Using UPET with PET-MAD-S 1.6, 12 crystals of space group I-4m2 are screened one at a time for a mean nearest-neighbour distance of 3.1503 Å, within 0.0400 Å.

For guidance, the table gives the already known mean atomic mass of every candidate.

| candidate | mean atomic mass (u) |
|---|---|
| Ga2InAsP2 | 65 |
| HfTiSiGeO8 | 38 |
| LaNb2AgO7 | 50 |
| NaTlTe2 | 121 |
| SnPb | 163 |
| Zn4CdSe5 | 77 |
| Si3Ge5Sn2 | 68 |
| Ga5As3N2 | 60 |
| ZrHfTi2N4 | 53 |
| Al3Ga2Sb5 | 83 |
| AlCuAu2 | 121 |
| W4BTe | 146 |

Guided by earlier results for crystals of space group I-4m2, where a higher mean atomic mass mostly came with a larger mean nearest-neighbour distance, the search picks candidates accordingly.

A first calculation for Zn4CdSe5 returns 2.4772 Å.

Since the result falls short, W4BTe is chosen for its higher mean atomic mass of 146 u. Result: 2.5802 Å.

Next, SnPb, picked for its higher mean atomic mass of 163 u because the last value was too low. It returns 3.1488 Å.

Since this crystal fits, the search stops after three runs.